The target is a mean nearest-neighbour distance of 2.559 Å for FeCoNiPd (P2/m), with a tolerance of 0.002 Å. The setting varied is biaxial strain in the (001) plane. Each run is a WC calculation in SIESTA 5.4.2. Runs are available only at -0.5, 0, +0.5 and +1 %.

First run: 2.533 Å at 0 %. So far the result is too low. Since stretching a crystal usually moves its atoms apart, the search moves to +0.5 %. The value there is 2.546 Å.

A linear estimate from the last two runs puts the target near +1.00 %. The run is made at +1 %, the closest available setting. The result is 2.558 Å. This lies close enough to the target of 2.559 Å. The search stops after three runs.